Calculations with PBEsol, performed in GPAW 26.7.0, are used to determine the strain along [001] under uniaxial stress at which the band gap of AgBiO2 (C2/m) equals 1.16 eV to within 0.01 eV. Within this study, a crystal can be evaluated at -1.2, 0, +1.2 and +2.4 % only.

A first calculation is made at 0 % and returns 1.06 eV. The result lies below the target. To establish which way to proceed, the calculation is repeated at +1.2 %, with the result 1.12 eV. A straight line through the last two results reaches the target at about +2.0 %. The nearest available setting, +2.4 %, gives 1.18 eV. Although 1.16 eV lies between the results for +1.2 % and +2.4 %, which are adjacent among the available settings, neither result falls within the tolerance. Of the two, +2.4 % comes closest, with 1.18 eV. Interpolating linearly gives an estimate of about +2.0 %.